Calculations with PBEsol in Quantum ESPRESSO tell us at which pressure the change in volume per atom of NiPtSi (P6_3/mmc) equals -3.2 % within 0.2 %. Only the settings 2.5, 5, 7.5 and 10 GPa are available for a run, and the search stays within them.

The first run, at 10 GPa, gives -3.7 %.

The search starts at the end of the available range, but the value there is too low. As a result, every remaining candidate lies on one side, and 7.5 GPa comes next. It yields -2.9 %.

The search ends without a setting that fits. The results for the neighbours 7.5 GPa and 10 GPa enclose the target of -3.2 %, but each misses it by more than the tolerance. The best available choice is 7.5 GPa, which gives -2.9 %, while a straight line between the two points reaches -3.2 % at about 8.4 GPa.